## Tuning the density of Co5Pd (P-3m1) by strain along [1-100] under uniaxial stress

The strain along [1-100] under uniaxial stress at which Co5Pd (P-3m1) has a density of 9.92 g/cm³ (tolerance 0.01 g/cm³) is determined from a series of PBEsol calculations with the unnamed plane-wave code. Calculations are available only at -2.4, -1.6, -0.8 and 0 %.

An initial calculation at 0 % gives 9.89 g/cm³. It is known that stretching a crystal usually lowers its density. As the value so far is too low, the search continued with -1.6 %. The result was 9.96 g/cm³.

A straight line through the last two runs reaches the target at about -0.69 %. The nearest available setting is -0.8 %, which gives 9.93 g/cm³. The deviation from the target 9.92 g/cm³ is within the tolerance, so the search stops here.